Using tblite and GFN1-xTB, a series of runs was performed on InAs (zinc blende) to locate the share of As replaced by P at which its lattice parameter a equals 6.020 Å within 0.005 Å. The setting may take the values 0, 25, 50 and 75 % and no others.

The value obtained at 25 %, the starting point, is 6.050 Å. The result lies too high, and one run alone does not indicate the direction of change. A second calculation at 75 % yields 5.995 Å. According to a straight line through the last two values, the target should be met at roughly 52 %. The run at 50 %, the nearest setting available, gives 6.019 Å. The result is within the tolerance, so no further runs are needed. The search required three runs in total.